We look for a crystal with a Debye temperature of 256 K, allowing 10 K. There are 10 candidates, all crystals of space group R3m that contain nitrogen. The calculations use PET-MAD-S 1.6 in UPET 0.3.1, one candidate at a time. Each candidate's mean atomic mass is known in advance. It is given below.

```
candidate   mean atomic mass (u)
ZrTi2Nb2N5                  44.3
Sc2AlGaN4                   30.3
InTlPN                      91.0
Mg2AuN                      64.9
ZrMoCN                      53.3
CaScGaN2                    36.6
ZnSiN2                      30.4
AlGa4As3N2                  55.9
HfMoCN                      75.1
TiMoCN                      42.5
```

We choose by mean atomic mass. For crystals of space group R3m that contain nitrogen, a higher mean atomic mass has mostly gone with a lower Debye temperature. We begin with HfMoCN and get 491 K. This is too high, so we need a higher mean atomic mass. InTlPN has 91.0 u. Its result is 251 K. This crystal fits. The search stops here.